To find which of 9 crystals that contain antimony has a bulk modulus of 38.94 GPa within 1.00 GPa, I calculated the candidates one by one with PBE+D3 in CP2K.

Earlier calculations provide the mean nearest-neighbour distance for each candidate, as listed in the following table.

| candidate | mean nearest-neighbour distance (Å) |
|---|---|
| AuSbSeS (R3m) | 2.44 |
| AlIn3SbAs3 (P3m1) | 2.65 |
| Al3SbAsP (P3m1) | 2.46 |
| NaLaSbI (P4/mmm) | 3.21 |
| In4SbAs2P (P-42m) | 2.65 |
| BaSb2 (P6/mmm) | 3.26 |
| Al3GaSb2As2 (Pm) | 2.53 |
| Sb2Te2S (R3m) | 2.93 |
| Al4SbAsP2 (Pmm2) | 2.44 |

Earlier results for crystals that contain antimony show that those with a larger mean nearest-neighbour distance mostly have a lower bulk modulus. I used this to guide the choice of the next candidate. The first candidate is Al3SbAsP, whose bulk modulus comes out as 65.28 GPa. Because this is too high, I picked BaSb2 next, with a larger mean nearest-neighbour distance (3.26 Å). The calculation yields 32.95 GPa. The value is below the target. Moving to a smaller mean nearest-neighbour distance, I calculated NaLaSbI, whose mean nearest-neighbour distance is 3.21 Å, and found 39.02 GPa. With this result, the crystal meets the target value 38.94 GPa, and no further candidates were needed.